Task: find the biaxial strain in the (001) plane at which TiMoN (I4_1md) has an in-plane stress of −4.1 GPa, give or take 0.7 GPa. Each run uses SevenNet-l3i5 in SevenNet 0.13.0. Runs are only possible at -1.6, -0.8, +0.8 and +1.6 %.

A first calculation at +0.8 % gives 3.3 GPa. The current value is too high. It is known that more stretching needs more tensile stress. This points towards −1.6 %, which gives −8.3 GPa. A linear estimate from the last two points puts the target near −0.73 %. We run at −0.8 %, the closest setting on offer, and get −3.9 GPa. That lies within the tolerance. The search is complete after three runs.